To find the thickness of a hydrogen-capped film with (110) faces that gives SiC (zinc blende) an electron affinity of 2.37 eV (within 0.03 eV), I ran GPAW with HSE06@PBE at several settings. The structures were relaxed first, with PBEsol. These calculations used them as they were. Keep in mind that the settings are limited to 4.6, 6.2, 7.7 and 9.2 Å.

I began with a run at 7.7 Å. It came out at 2.72 eV. That was above the target, and one run can't show the direction. A second run at 6.2 Å gave 2.35 eV. This lies within the tolerance of the target. The search took two runs.